Step by step: choosing the biaxial strain in the (001) plane for a wanted mean nearest-neighbour distance in TiCrCo4 (F-43m)

Using MACE-MPA-0 in MACE, we will search for the biaxial strain in the (001) plane at which the mean nearest-neighbour distance of TiCrCo4 (F-43m) comes to 2.464 Å, allowing a deviation of 0.003 Å. For this question, the allowed settings are -2.25, -1.5, -0.75 and 0 %. A run at any other setting is not possible.

Starting at 0 %, the result is 2.483 Å.

So far the value is too high. Since stretching a crystal usually moves its atoms apart, the next setting should lie on the side this points to, so we try -0.75 %. It gives 2.464 Å. Since this lies within the tolerance, no further runs are needed.